The aim is to find, among 11 crystals of space group P-43m, a crystal whose bulk modulus is 103 GPa to within 8 GPa. Candidates were calculated one after another using MACE-MPA-0+D3(BJ) in MACE.

The following table lists the formation energy of each candidate, taken from earlier calculations.

```json
[
  {"candidate": "Ti4Ni4SiGe3", "formation energy (eV/atom)": -0.6794},
  {"candidate": "Al4As3P", "formation energy (eV/atom)": -0.4611},
  {"candidate": "NbAu3Se4", "formation energy (eV/atom)": -0.2429},
  {"candidate": "Hf3TiO8", "formation energy (eV/atom)": -3.6335},
  {"candidate": "SiSn3C4", "formation energy (eV/atom)": 0.4552},
  {"candidate": "NbAg3Se4", "formation energy (eV/atom)": -0.3085},
  {"candidate": "Hf3SiO8", "formation energy (eV/atom)": -3.5770},
  {"candidate": "NaCaIn3P4", "formation energy (eV/atom)": -0.2870},
  {"candidate": "In4SbP3", "formation energy (eV/atom)": -0.1086},
  {"candidate": "Ti4Co4Sb3As", "formation energy (eV/atom)": -0.7185},
  {"candidate": "In4Sb3P", "formation energy (eV/atom)": -0.0580}
]
```

In earlier results for crystals of space group P-43m, crystals with a higher formation energy have mostly shown a lower bulk modulus. This observation is used to choose among the candidates.

The search begins with NbAu3Se4, which gives 30 GPa.

To raise the result, a candidate with a lower formation energy is needed. Ti4Co4Sb3As, at -0.7185 eV/atom, gives 192 GPa.

The last two results define a straight line. It reaches the target at a formation energy of about -0.4572 eV/atom. Among those left, Al4As3P is closest, at -0.4611 eV/atom, and gives 93 GPa.

As the result falls short of the target, the search moves to a lower formation energy. The next candidate, Ti4Ni4SiGe3 (-0.6794 eV/atom), yields 152 GPa.

No untried candidate has a formation energy in the range from -0.6794 eV/atom to -0.4611 eV/atom, which is where the results so far and the guiding rule place the wanted crystal. The search therefore stops here. The nearest value obtained was 93 GPa, for Al4As3P.